Finding the biaxial strain in the plane normal to [111] at which InP (zinc blende) reaches a target volume per atom

The volume per atom of InP (zinc blende) depends on the biaxial strain in the plane normal to [111]. Runs with PBE in the unnamed plane-wave code are used to find where it comes to 26.16 Å³, within 0.06 Å³. Runs can only be done at -2.5, -2.08, -1.67, -1.25, -0.83, -0.42, 0, +0.42, +0.83 and +2.5 %. Nothing in between is available.

The first run, at 0 %, gives 26.46 Å³. So far the result is too high. It is known that stretching a crystal usually gives it more volume. This points to -0.42 % as the next setting, and it gives 26.30 Å³. A straight line through the two latest runs crosses the target at about -0.79 %. The run at -0.83 %, nearest to this, gives 26.14 Å³. This meets the tolerance, which ends the search after three runs.